# Exercise: finding a wanted band gap among crystals that contain magnesium

There are 10 candidates, all of them crystals that contain magnesium. We want one with a band gap of 0.84 eV, accurate to 0.10 eV. The calculations use LDA, run in GPAW 26.7.0. The crystal structures were relaxed beforehand with PBEsol. The mean atomic mass of each candidate is already known. It is listed below.

```
candidate,structure,mean atomic mass (u)
Mg3As2,P-3m1,45
MgBeCd2Se4,Pmm2,72
Mg3HgTe3S,P3m1,86
Na2MgGeO4,C2/m,26
Mg2GeO4,spinel,26
MgVAsO6,Cm,27
RbKMg2F6,P4/mmm,29
MgGa6Ir6,P6/mmm,123
MgZnSi2O6,Cm,24
MgTe,NiAs type,76
```

For crystals that contain magnesium, earlier results link the mean atomic mass to the band gap. A higher mean atomic mass mostly comes with a smaller band gap. The search follows this trend.

Step 1: calculate Na2MgGeO4. The result is 2.72 eV.

Too high. Next comes MgBeCd2Se4, with a higher mean atomic mass of 72 u. It yields 1.26 eV.

A straight line through the last two results puts the target at a mean atomic mass of about 85 u. Of the remaining crystals, Mg3HgTe3S comes nearest, with 86 u. It gives 0.47 eV.

A linear estimate from the last two results suggests a mean atomic mass of about 79 u. Among those left, MgTe is nearest, at 76 u. Its result is 0.77 eV.

The value matches the target within the tolerance. This crystal is the one sought, found after four runs.